**Screening crystals that contain strontium for a given formation energy**

The aim is to find, among 11 crystals that contain strontium, one with a formation energy of −1.153 eV/atom, within 0.100 eV/atom. Candidates are calculated one after the other with PBE in VASP. Candidates, with their mean atomic mass as already known:

| candidate | structure | mean atomic mass (u) |
|---|---|---|
| BaSrSO | R3m | 68 |
| BaSrAg4O4 | C2 | 72 |
| SrNbCrSnO6 | F-43m | 45 |
| Sr2Hf2Pb2Bi | Cc | 165 |
| BaSrTbTaO6 | F-43m | 66 |
| Ba2SrZr3O9 | P4/mmm | 52 |
| Sr2In2SnPb | P3m1 | 122 |
| BaSrF4 | Imma | 50 |
| SrCaTeS | R3m | 72 |
| Ba3SrCl4F4 | I4mm | 60 |
| SrRu2PbO6 | Pmn2_1 | 59 |

The search is guided by earlier results for crystals that contain strontium, in which a higher mean atomic mass mostly came with a higher formation energy.

The search starts with BaSrF4, which gives −3.888 eV/atom.

Below target, so the next candidate is Sr2In2SnPb, with a higher mean atomic mass of 122 u. It gives −0.430 eV/atom.

The result exceeds the target. Next comes BaSrAg4O4, whose mean atomic mass is lower at 72 u. Result: −1.158 eV/atom.

This matches −1.153 eV/atom within the tolerance. The search ends here.